Using SevenNet 0.13.0 at the SevenNet-0 level, we searched for the thickness of a film with (100) faces giving TiSiO4 (Cmmm) a mean nearest-neighbour distance of 1.801 Å, within 0.002 Å. We can carry out calculations at 6.2, 9.4, 12.5 and 15.6 Å, and at no other settings.

A first calculation at 12.5 Å yields 1.794 Å. The value is below the target. With only one point the direction is unclear, so a second run at 15.6 Å was made, giving 1.802 Å. That meets the tolerance, and the search finishes after two runs.